13 crystals of space group P3m1 that contain selenium are candidates. Target band gap: 2.6 eV, within 0.1 eV. Each is calculated in turn with LAK in VASP. Relaxation of the structures was done earlier, with PBE.

Each candidate with its known mean atomic mass:

| candidate | mean atomic mass (u) |
|---|---|
| SnPb2Se2S | 120.5 |
| MgPb2SeS2 | 97.0 |
| MgZn2SeS2 | 49.7 |
| Cd4Te2SeS | 102.0 |
| Cd3Sn3Se5S | 93.4 |
| ZnCd3Hg2Se5S | 102.6 |
| Ge2Sn4Te5Se | 111.4 |
| Cd6Se5S | 91.8 |
| ZrHfSnSe6 | 95.8 |
| LiYTeSe | 75.6 |
| Hg6Se5S | 135.9 |
| Cd3Hg3Se5S | 113.8 |
| MgZnSe2 | 61.9 |

Earlier results for crystals of space group P3m1 that contain selenium show that those with a higher mean atomic mass mostly have a smaller band gap. This guides the choice. Run 1 is Hg6Se5S, with band gap at 0.0 eV. The result is too low, so MgZnSe2 follows, its mean atomic mass lower at 61.9 u. Result 2.5 eV. That meets the target. The search ends with this crystal after two runs.